Tuning the maximum zone-centre phonon frequency without LO shift of BN (wurtzite) through the biaxial strain in the (10-10) plane

The question was at which biaxial strain in the (10-10) plane the maximum zone-centre phonon frequency without LO shift of BN (wurtzite) reached 1128.59 cm⁻¹, within 2.00 cm⁻¹. We answered it with r2SCAN+D3(BJ)-ATM calculations in the unnamed plane-wave code. Runs were possible only at -0.8, 0, +0.8 and +1.6 %.

At 0 %, the first run gave 1148.06 cm⁻¹. That was too high. One run did not show which way to go, so we tried +1.6 %. It gave 1127.89 cm⁻¹.

That met the tolerance. The search was over after two runs. By interpolation, exactly 1128.59 cm⁻¹ corresponded to about +1.544 %.